# Finding, among crystals that contain tungsten, a crystal that meets a required maximum zone-centre phonon frequency without LO shift

Which of 13 crystals that contain tungsten has a maximum zone-centre phonon frequency without LO shift of 261.89 cm⁻¹, within 30.00 cm⁻¹? Calculations with MACE-MPA-0 in MACE answer this, one candidate at a time.

The mean atomic mass is already known for every candidate and is listed in the table below.

```json
[
  {"candidate": "WSiGe (P4mm)", "mean atomic mass (u)": 95},
  {"candidate": "W2SiGeO8 (P3m1)", "mean atomic mass (u)": 50},
  {"candidate": "TiWC2 (R-3m)", "mean atomic mass (u)": 64},
  {"candidate": "Ta2WSi4Ge2 (C2)", "mean atomic mass (u)": 89},
  {"candidate": "MnCo4W3P4 (Pm)", "mean atomic mass (u)": 81},
  {"candidate": "Ti3Ta2WSi2 (Pm)", "mean atomic mass (u)": 93},
  {"candidate": "TaAlW (P-6m2)", "mean atomic mass (u)": 131},
  {"candidate": "WC (WC type)", "mean atomic mass (u)": 98},
  {"candidate": "WSnO5 (Amm2)", "mean atomic mass (u)": 55},
  {"candidate": "TaWSe4 (Cmmm)", "mean atomic mass (u)": 113},
  {"candidate": "HfWN2 (P-3m1)", "mean atomic mass (u)": 98},
  {"candidate": "Zr3W3C5 (Cm)", "mean atomic mass (u)": 80},
  {"candidate": "MgWO4 (I4_1/amd)", "mean atomic mass (u)": 45}
]
```

Earlier results for crystals that contain tungsten show that those with a higher mean atomic mass mostly have a lower maximum zone-centre phonon frequency without LO shift. This guides the choice among the candidates.

The first candidate is WSiGe, whose maximum zone-centre phonon frequency without LO shift comes out as 394.84 cm⁻¹. Being too high, this points towards a higher mean atomic mass. The candidate TaWSe4, with a mean atomic mass of 113 u, gives 249.98 cm⁻¹. This meets the target 261.89 cm⁻¹ within the tolerance, and the search among the crystals concludes after two runs.